Among 16 crystals that contain indium, we look for a density of 5.018 g/cm³. Anything within 0.200 g/cm³ will do. The density comes from PBEsol calculations in VASP, done for one candidate after another.

The table below lists the mean atomic mass of each candidate. These values are already known.

```
candidate           mean atomic mass (u)
Zr2InCoNi (Cmmm)                      83
AlIn3Sb3N (R3m)                       94
InAlN2 (Pmc2_1)                       42
Ga6In2SbAsP6 (P1)                     64
In6PN5 (P3m1)                         66
AlGa2InAsP3 (Pm)                      56
Ga3In5 (Pmmm)                         98
Al3InAs4 (P-43m)                      62
In2B2Bi3P (Pmm2)                     114
GaInBi2 (P3m1)                       151
AlGa3In2Sb6 (P3m1)                   100
In2SbP (P-4m2)                        96
GaIn4SbAs4 (I-4m2)                    95
In2CdSe2S2 (C2)                       81
LiInPtPb (F-43m)                     131
InPN2 (P3m1)                          43
```

We can use a trend seen in crystals that contain indium. Those with a higher mean atomic mass mostly have a higher density. Our first calculation is for Zr2InCoNi. It gives 8.315 g/cm³. Too high, so the next pick has a lower mean atomic mass. That is InPN2, at 43 u, and it comes out at 5.030 g/cm³. That is our crystal. In total we made two runs.